Using PET-OMat-S in UPET 0.3.1, we look for the biaxial strain in the (0001) plane at which the strain normal to the plane of MoN (P6_3/mmc) equals -0.51 % to within 0.09 %. The choice is limited to -1.6, -0.8, +0.8 and +1.6 %. Runs at other settings are not possible.

We start at -1.6 % and obtain 0.97 %. The result so far is too high, and a crystal that is stretched in a plane usually gets thinner across it. On that basis the search continues with -0.8 %, which returns 0.48 %.

The last two points, joined by a straight line, suggest about +0.82 %. We take the nearest available setting, +0.8 %, which gives -0.46 %. That is close enough to the target of -0.51 %, and the search stops after three runs.